For AlIn3O6 (R3), the biaxial strain in the (0001) plane was sought at which the band gap equalled 1.712 eV to within 0.020 eV. All runs used PBE in VASP. Only the settings -1.6, -0.8, 0, +0.8 and +1.6 % were available for runs.

The first run, at 0 %, gave 1.563 eV. The result fell short of the target, and a single run did not show which way to go. A second run at +0.8 % gave 1.478 eV. The last two runs, joined by a straight line, indicated about -1.40 %. At -1.6 %, the closest available, the result was 1.699 eV. The tolerance was met, and the search ended here.